Among 11 crystals of four elements, I looked for one with a formation energy of -1.3070 eV/atom, within 0.1000 eV/atom, calculating the formation energy with r2SCAN in VASP 6.6.1 for one candidate at a time.

From earlier calculations, the mean nearest-neighbour distance of every candidate is already known. The values are as follows.

```
candidate    structure  mean nearest-neighbour distance (Å)
Ta4PtSnC4         P3m1                               2.1451
Li2TaBiO6           R3                               1.9755
ZrHf2CN            R3m                               2.2349
KNaSb2O6            R3                               2.0845
InCu3PdBi        P-6m2                               2.6022
Cs2LiSbI6        Fm-3m                               3.2384
LaYSc2O6           R32                               2.1249
HfTi2VO8            Cm                               1.8628
Ta4GaTe4Se4      F-43m                               2.5596
LaHf2TaO8          I-4                               2.0058
In3SbAsP          Imm2                               2.6515
```

For crystals of four elements, earlier results indicate that the formation energy is mostly higher where the mean nearest-neighbour distance is larger. The choice of candidates followed this. Starting with In3SbAsP, I obtained a formation energy of -0.2996 eV/atom. The result being too high, the next candidate was ZrHf2CN, which has a smaller mean nearest-neighbour distance (2.2349 Å). It gave -1.2418 eV/atom. The search can stop here, as this crystal matches the target value, -1.3070 eV/atom.